# Selecting a crystal with a target defect formation energy from molybdenum vacancies

We searched 10 molybdenum vacancies for a crystal whose defect formation energy equals 4.1 eV to within 0.1 eV, calculating one candidate at a time with PBE+D3(BJ) in GPAW 26.7.0. Values of the outward shift of the neighbours from earlier calculations are given for all candidates in the table that follows.

| candidate | crystal structure | defect | mean outward shift of neighbours (Å) |
|---|---|---|---|
| VMoSe2S2 | P-6m2 | Mo vacancy, cell of 23 atoms | 0.02 |
| Ta2Mo2Se7S | P3m1 | Mo vacancy (site 1 of 2), cell of 35 atoms | 0.01 |
| WMoTeSe3 | P3m1 | Mo vacancy (next to 3 Se and 3 Te), cell of 35 atoms | -0.06 |
| WMoSe2S2 | P-6m2 | Mo vacancy, cell of 23 atoms | 0.01 |
| TiMoSe4 | P-6m2 | Mo vacancy, cell of 23 atoms | -0.02 |
| NbMoS4 | P-3m1 | Mo vacancy, cell of 35 atoms | 0.01 |
| MoS2 | P6_3/mmc | Mo vacancy, +2.4% biaxial strain in the (0001) plane, cell of 23 atoms | 0.02 |
| W3MoS8 | P-6m2 | Mo vacancy, cell of 47 atoms | -0.02 |
| Mo4TeSeS6 | Cm | Mo vacancy (site 4 of 4), cell of 23 atoms | -0.05 |
| TaMo3S8 | P-6m2 | Mo vacancy (site 1 of 2), cell of 35 atoms | 0.06 |

Earlier results for molybdenum vacancies showed that those with a larger outward shift of the neighbours mostly had a higher defect formation energy. This guided the choice of candidates. The initial candidate, the Mo vacancy in VMoSe2S2, gave a defect formation energy of 6.8 eV. The next candidate, the Mo vacancy in WMoTeSe3, was chosen for its smaller outward shift of the neighbours of -0.06 Å, because the previous value was too high. It gave 4.0 eV. With this result, the crystal that was looked for had been found.